## Search among crystals that contain oxygen for a prescribed Debye temperature

Calculations with MACE-MPA-0 in MACE were performed for one candidate at a time, to identify which of 13 crystals that contain oxygen has a Debye temperature of 597.7 K within 10.0 K.

For all candidates, the mean atomic mass is already known and is given in the following table.

```
candidate      structure  mean atomic mass (u)
Rb2Y2S3O              Pm                 57.62
YGaO3               Pnma                 41.33
TiSiO4             F-43m                 23.32
CaSn2PbO6         P4/mmm                 58.07
Mg4SiGeO8           P3m1                 23.28
VO2               rutile                 27.65
Ba4Zr2SnPbO12     I4/mmm                 62.48
BaPO3             P2_1/c                 43.26
ZrHfSn2O8          P-4m2                 52.93
LiCuBi2O6            R32                 58.44
Ba4HfNb3O12        Im-3m                 59.93
Mg3ZnCd2O6            Cm                 38.26
La4BiSbO4         P4/nmm                 95.04
```

Among crystals that contain oxygen, a higher mean atomic mass has mostly gone with a lower Debye temperature in earlier results, and the selection was made accordingly.

1. For Mg3ZnCd2O6, the first candidate, the calculated Debye temperature is 363.6 K.
2. The value lies below the target. TiSiO4, whose mean atomic mass is lower at 23.32 u, was calculated next and gives 463.5 K.
3. Too low. Moving to a lower mean atomic mass, the next candidate is Mg4SiGeO8 (23.28 u), which yields 602.4 K.

This crystal meets the criterion, and the search stops here.